# Step by step: choosing the biaxial strain in the (10-10) plane for a wanted band gap in ZnGeO3 (R3c)

Our goal was a band gap of 3.04 eV, within 0.04 eV, for ZnGeO3 (R3c). The question was which biaxial strain in the (10-10) plane gave this, and we found out by calculation with GLLB-SC in GPAW. We did not relax the structures in this step. They had already been relaxed with PBE. We restricted ourselves to -2, -1, 0, +1 and +2 %, because no calculations could be carried out at any other setting.

Our first run was at +1 %. It gave 2.71 eV.
We were below the target and did not yet know the direction, so we tested 0 %. The result was 2.92 eV.
A straight line through the last two runs reached the target at about −0.6 %. The nearest setting available was −1 %, which gave 3.06 eV.
Since this was close enough to the target of 3.04 eV, no further runs were needed.